Which share of Ni replaced by Pt gives Hf2CoNi3Si4 (Cm) the formation energy I want

The question here is which share of Ni replaced by Pt gives Hf2CoNi3Si4 (Cm) a formation energy of -0.8159 eV/atom, within 0.0007 eV/atom. I calculated it with PBEsol in the unnamed code. I have 0, 33.3, 66.7 and 100 % to choose from when setting up runs, and nothing in between.

I started at 100 %, which gives -0.8019 eV/atom. Since the starting setting was already an extreme one and the result was too high, I could only move in one direction. The next run, with 33.3 %, gives -0.8124 eV/atom.

By a straight line through the two latest results the target lies at about 11 %. At 0 %, the closest available, I get -0.8163 eV/atom. The target of -0.8159 eV/atom is met within the tolerance, and the search stops.